Selection of a crystal by band gap from crystals that contain oxygen

This search looked for a crystal among 10 crystals that contain oxygen whose band gap came to 1.78 eV within 0.10 eV, calculating each candidate in turn with PBEsol+D3 in GPAW 26.7.0. The crystal structures had been relaxed beforehand with HSE06.

The mean atomic mass was already known for every candidate, as listed below.

```
candidate	structure	mean atomic mass (u)
Bi2TeO2	I4/mmm	115.51
GaInAg2O4	P2/m	58.03
Li2O	Pnma	9.96
BaLiCuO2	Imma	47.96
ZnO	rock salt	40.69
In2O3	R-3c	55.53
GeO2	P3_121	34.88
Bi4TeSO4	Cmmm	105.96
GaAgO2	R-3m	52.40
Ba2GaIn3O8	P3	58.35
```

For crystals that contain oxygen, earlier results showed that the band gap was mostly smaller where the mean atomic mass was higher. The search made use of this. Li2O was calculated first and gave 5.73 eV. This was too high, so a crystal with a higher mean atomic mass came next: Ba2GaIn3O8, with 58.35 u. It gave 1.72 eV. This was the crystal that had been looked for, and the search ended.